Which of 14 crystals that contain tungsten has an elastic constant C33 of 653.85 GPa, within 20.00 GPa? The elastic constant C33 is calculated with PET-OMat-S in UPET for one candidate at a time.

The following table reports the formation energy of each candidate from earlier calculations.

```
candidate         formation energy (eV/atom)
HfWCN (R3m)                          -0.7105
TaNb2W5 (I4/mmm)                     -0.0501
HfWN2 (P-3m1)                        -0.8038
Co7W3Mo3 (R3m)                       -0.0298
Cr5W2N7 (P-6m2)                      -0.4647
NbAlWC (P-3m1)                       -0.2750
TaNbW (P3m1)                          0.3056
MnW (P4/mmm)                          0.0945
Ta2W4Mo (R-3m)                       -0.1176
ZrW3N4 (P3m1)                        -0.3272
Nb3Co7W3 (R3m)                       -0.1015
NbWMoSi6 (I4mm)                      -0.4188
HfAl2W3C2 (P3m1)                     -0.2191
TaW2C3 (P-6m2)                       -0.2282
```

For crystals that contain tungsten, earlier results indicate that the formation energy and the elastic constant C33 mostly move in opposite directions: a higher formation energy tends to accompany a smaller value of elastic constant C33. The choice of candidates follows this.

The first candidate is ZrW3N4, with an elastic constant C33 of 485.52 GPa. Too low a value calls for a lower formation energy, so HfWCN (-0.7105 eV/atom) follows. It gives 466.23 GPa. With HfWCN, the result moved away from the target. The formation energy is therefore not all that counts, and further candidates are needed. To raise the value, the next candidate is HfWN2, with a lower formation energy of -0.8038 eV/atom. Its result is 653.48 GPa. The crystal therefore meets the requirement, and no further candidate is examined.